Which of 12 films that contain iron has a net spin moment per atom of 1.667 μB, give or take 0.040 μB? To answer this, we calculate the net spin moment per atom of one candidate after another, using WC in SIESTA. The structures entering these calculations come from an earlier relaxation with PBEsol. The following table shows the density of states near the Fermi level for each candidate, as obtained in earlier calculations.

```json
[
  {"candidate": "Mn2Fe2Co(100)", "crystal structure": "C2/m", "film": "11.5 Å", "DOS within 0.2 eV of the Fermi level (states/eV per atom)": 1.2},
  {"candidate": "Fe2PdPt(110)", "crystal structure": "Pmmm", "film": "4.3 Å", "DOS within 0.2 eV of the Fermi level (states/eV per atom)": 0.8},
  {"candidate": "FeCoNi(100)", "crystal structure": "I4mm", "film": "6.1 Å", "DOS within 0.2 eV of the Fermi level (states/eV per atom)": 1.0},
  {"candidate": "Fe3Sn(0001)", "crystal structure": "P6_3/mmc", "film": "4.3 Å", "DOS within 0.2 eV of the Fermi level (states/eV per atom)": 1.2},
  {"candidate": "Fe3Pt(111)", "crystal structure": "Cu3Au type", "film": "8.5 Å", "DOS within 0.2 eV of the Fermi level (states/eV per atom)": 1.1},
  {"candidate": "Fe2CoNi(110)", "crystal structure": "P4/mmm", "film": "8.1 Å", "DOS within 0.2 eV of the Fermi level (states/eV per atom)": 0.8},
  {"candidate": "AlFeCo2(110)", "crystal structure": "Heusler", "film": "4.0 Å", "DOS within 0.2 eV of the Fermi level (states/eV per atom)": 1.0},
  {"candidate": "MnFeNi(100)", "crystal structure": "I4mm", "film": "3.6 Å", "DOS within 0.2 eV of the Fermi level (states/eV per atom)": 1.2},
  {"candidate": "FeCo2Ni(100)", "crystal structure": "I-4m2", "film": "5.2 Å", "DOS within 0.2 eV of the Fermi level (states/eV per atom)": 1.1},
  {"candidate": "Fe7Mo2(001)", "crystal structure": "–", "film": "13 Å, Mo at the surface", "DOS within 0.2 eV of the Fermi level (states/eV per atom)": 1.0},
  {"candidate": "FePt(11-20)", "crystal structure": "R-3m", "film": "8.1 Å", "DOS within 0.2 eV of the Fermi level (states/eV per atom)": 0.9},
  {"candidate": "Al3Fe2(001)", "crystal structure": "I4/mmm", "film": "14.2 Å", "DOS within 0.2 eV of the Fermi level (states/eV per atom)": 0.8}
]
```

Among films that contain iron, earlier results show that the net spin moment per atom is mostly larger when the density of states near the Fermi level is higher, which gives us a sensible order in which to test the candidates.

1. The calculation for FeCoNi(100), our first candidate, yields 1.743 μB.
2. Because the value is above the target, we look for a lower density of states near the Fermi level and take FePt(11-20) (0.9 states/eV per atom). Its result is 1.679 μB.

The search among the crystals is complete, since this one meets the target of 1.667 μB.